### Finding the strain along [010] under uniaxial stress that gives ZrO2 (Pca2_1) a chosen volume per atom

For ZrO2 (Pca2_1), I searched for the strain along [010] under uniaxial stress that gives a volume per atom of 11.44 Å³ within 0.01 Å³, using calculations with PET-MAD-S 1.6 in UPET. The settings available to me were -3, -1.5, 0, +1.5 and +3 %, and no others.

My first run, at -1.5 %, gave 11.30 Å³. The value so far was too low. Since stretching a crystal usually gives it more volume, I moved to 0 %, which gave 11.37 Å³. Using the last two runs for a linear estimate, I expected the target at roughly +1.5 %. At +1.5 %, the closest setting I had, the result was 11.44 Å³. Because this result is within the tolerance of the target, I did not need any further runs.